The question addressed here was at which pressure the effective hole mass of InI (Cmcm) would equal 0.124 mₑ to within 0.004 mₑ. It was answered with LDA calculations in SIESTA. The grid of settings comprised 0, 1, 2, 3 and 4 GPa only.

Starting at 4 GPa, we obtained 0.091 mₑ.

Since the result from the extreme setting used first was too low, all remaining candidates lay on one side of it. The run with 3 GPa followed and yielded 0.105 mₑ.

A linear estimate from the last two runs placed the target near 1.6 GPa, so the next run was made at 2 GPa, the closest available setting. It gave 0.123 mₑ.

This lay close enough to the target of 0.124 mₑ, and the search stopped after three runs.